Matching a wanted Debye temperature across crystals that contain platinum

Using MACE with MACE-MPA-0, the workflow calculates the Debye temperature of 9 crystals that contain platinum one by one until it finds a value of 267 K, within 5 K.

Already known for every candidate, the mean atomic mass is given in the following table.

| candidate | structure | mean atomic mass (u) |
|---|---|---|
| Pt2SiGe | P2_1/c | 122.7 |
| FeNi2Pt | Pmmm | 92.1 |
| CuAgPtIr | P3m1 | 139.7 |
| Co2Pt2Si3Ge | Pm | 83.1 |
| Mn2Ni9Pt | P4/mmm | 69.4 |
| MnFePt6 | I4/mmm | 160.2 |
| TiNbAl2Co2Pt2 | Pmmm | 87.8 |
| Au3Pt | Cu3Au type | 196.5 |
| AlCu2Pt | I-4m2 | 87.3 |

Earlier results for crystals that contain platinum indicate that a higher mean atomic mass mostly goes with a lower Debye temperature, and the workflow uses this to choose among the candidates.

The search starts with Mn2Ni9Pt, and the calculation gives 455 K. Since the result lies above the target, a crystal with a higher mean atomic mass is taken next: CuAgPtIr, at 139.7 u, which gives 266 K. The result matches the target of 267 K within the tolerance, so the search stops with this crystal.